A minimum direct gap of 2.748 eV, to within 0.100 eV, is wanted from among 10 crystals that contain selenium. The minimum direct gap is worked out in the unnamed code with HSEsol, one crystal at a time. The structures had been relaxed beforehand with r2SCAN. The candidates, with their known mean atomic mass:

| candidate | mean atomic mass (u) |
|---|---|
| Pb3Se2S (Immm) | 135.27 |
| Mg2Zn2CdSe5 (Imm2) | 68.66 |
| Mg2SeS (I-42d) | 39.91 |
| Cd3SeS2 (P-3m1) | 80.05 |
| Cd2SeS (I-42d) | 83.96 |
| Hf4TeSe2S5 (Cm) | 96.65 |
| InAgSe2 (I-42d) | 95.16 |
| Sn4TeSe2S5 (Cm) | 76.72 |
| Ca2MgSe3 (Cc) | 56.90 |
| Zn2SeS (I-42d) | 60.45 |

In earlier results for crystals that contain selenium, the minimum direct gap was mostly smaller where the mean atomic mass was higher. This rule, limited to crystals that contain selenium, informs the selection.

Pb3Se2S is calculated first and gives 0.723 eV. Below the target, so the search moves to a lower mean atomic mass. InAgSe2, with 95.16 u, gives 0.801 eV. That is too low, so next comes a crystal with a lower mean atomic mass: Zn2SeS, at 60.45 u. It gives 2.695 eV. Having found the crystal that meets the target, the search stops after three runs.